We want the share of N replaced by C at which HfN (rock salt) has a Drude plasma energy of 5.8 eV, within 0.3 eV. To find it, runs are made with PBE in VASP. Calculations can be run only at the following settings: 0, 33.3, 66.7 and 100 %.

Starting at 0 %, we obtain 9.2 eV.

With the first setting already at the limit of the range and its result too high, every remaining candidate lies on one side. Next in line is 33.3 %, with a result of 7.1 eV.

A linear estimate from the last two runs puts the target at roughly 54 %. We therefore run at 66.7 %, the closest available setting, and obtain 5.7 eV.

That is close enough to the target to count, and the search ends here.